In this example we had 11 crystals that contain ruthenium and wanted to find one with a maximum zone-centre phonon frequency without LO shift of 665 cm⁻¹, within 20 cm⁻¹. We calculated the maximum zone-centre phonon frequency without LO shift with PET-OMat-S in UPET, one candidate at a time. We began by looking up the mean nearest-neighbour distance of each candidate, which earlier calculations had already provided. These values are collected here.

<table>
<tr><th>candidate</th><th>structure</th><th>mean nearest-neighbour distance (Å)</th></tr>
<tr><td>AlNiRuW</td><td>F-43m</td><td>2.605</td></tr>
<tr><td>Ir2RuWO8</td><td>Cmmm</td><td>1.983</td></tr>
<tr><td>Co3NiRu</td><td>I4mm</td><td>2.441</td></tr>
<tr><td>RuWSi</td><td>P-62m</td><td>2.446</td></tr>
<tr><td>Co3Ru</td><td>C2/m</td><td>2.508</td></tr>
<tr><td>RhRu3</td><td>Cu3Au type</td><td>2.695</td></tr>
<tr><td>NbRu</td><td>CsCl type</td><td>2.753</td></tr>
<tr><td>TaCo2Ru2Mo</td><td>Imm2</td><td>2.560</td></tr>
<tr><td>CoRu</td><td>P4/mmm</td><td>2.578</td></tr>
<tr><td>AlRuBi2O6</td><td>P4/mmm</td><td>2.069</td></tr>
<tr><td>Al6NiRh2Ru3</td><td>Cmmm</td><td>2.568</td></tr>
</table>

Our choice was guided by earlier results for crystals that contain ruthenium. In those, a larger mean nearest-neighbour distance had mostly come with a lower maximum zone-centre phonon frequency without LO shift. Our first calculation was for Co3NiRu, which gave 238 cm⁻¹. Since the value was too low, the next candidate needed a smaller mean nearest-neighbour distance. We took Ir2RuWO8 (1.983 Å), which gave 833 cm⁻¹. We drew a straight line through the last two results. It reached the target at a mean nearest-neighbour distance of about 2.112 Å, so we took AlRuBi2O6, the closest remaining candidate at 2.069 Å. It gave 667 cm⁻¹. Its result fell within the tolerance of the target, and we ended the search after three runs.